The question here is which of 14 films that contain sulfur has a work function of 4.56 eV, within 0.08 eV, with the work function calculated for one candidate at a time at the PBE level in GPAW.

Previous calculations have established the mean nearest-neighbour distance for each candidate, and the table that follows gathers these results.

```
candidate       crystal structure                   film  mean nearest-neighbour distance (Å)
LiMnS2(11-20)                R-3m                  5.3 Å                                2.383
KTiS2(11-20)                 R-3m                  7.3 Å                                2.571
TaS(11-20)                WC type                  6.5 Å                                2.462
KMnS2(001)                   C2/c                 12.2 Å                                2.451
TaInS2(11-20)               P-6m2                  6.7 Å                                2.527
CrCuS2(11-20)                 R3m                  5.3 Å                                2.263
CuS(0001)                P6_3/mmc                 22.0 Å                                2.224
TiCrS2(10-10)               P-3m1                 11.7 Å                                2.406
Al4P2S3(11-20)              P-6m2                 11.3 Å                                2.295
CuS2(100)                    Pnnm                  4.7 Å                                2.130
ZnCuSeS(11-20)               P3m1                  5.7 Å                                2.288
Ga3SbS4(100)               I4/mmm                  5.5 Å                                2.523
V2SO3(100)                      –  9 Å, S at the surface                                1.923
CeAsS(100)                 P4/nmm                  3.9 Å                                2.654
```

Earlier results for films that contain sulfur point to a common trend: where the mean nearest-neighbour distance is larger, the work function is mostly smaller. This relation guided the choice of candidates.

Calculated first, TaS(11-20) has a work function of 3.96 eV.

Since the target is undershot, the next candidate is Al4P2S3(11-20), whose mean nearest-neighbour distance is smaller at 2.295 Å, and it returns 4.87 eV.

On a linear estimate from the two latest results, the target corresponds to a mean nearest-neighbour distance of roughly 2.352 Å, so LiMnS2(11-20) (2.383 Å), the closest of those left, is calculated next and yields 4.61 eV.

The crystal thus satisfies the requirement, and the search concluded after three runs.